For SiGeO4 (Cmmm), the task is to find the biaxial strain in the (001) plane at which the volume per atom comes to 8.69 Å³, give or take 0.03 Å³. The runs were done with PBE+D3(BJ) in VASP 6.6.1. Keep in mind that we can only run the calculations at -2, -1, 0, +1 and +2 %, so the answer has to be one of those settings.

Starting at 0 %, the value is 8.79 Å³. The current result is too high, and stretching a crystal usually gives it more volume. Putting those two together, the next setting to try was -1 %. It gave 8.67 Å³. This is close enough to the target of 8.69 Å³, and the search ends after two runs.